## Pressure as a means of setting the volume per atom of Al2CoCu (P4/mmm)

The aim is to find the pressure at which Al2CoCu (P4/mmm) has a volume per atom of 12.22 Å³, to within 0.04 Å³. Calculations were carried out with PET-OMat-S in UPET 0.3.1. The setting may take the values 0, 2.5, 5, 7.5 and 10 GPa and no others.

The first run, at 7.5 GPa, gives 11.86 Å³.

So far the value is too low. It is known that pressure lowers the volume per atom. The search therefore continues with 5 GPa, and the result is 12.03 Å³.

Fitting a straight line to the two most recent points suggests about 2.2 GPa. The closest setting that can be used is 2.5 GPa, where the result is 12.23 Å³.

As this lies within the tolerance around the target value, 12.22 Å³, the search stops here after three runs.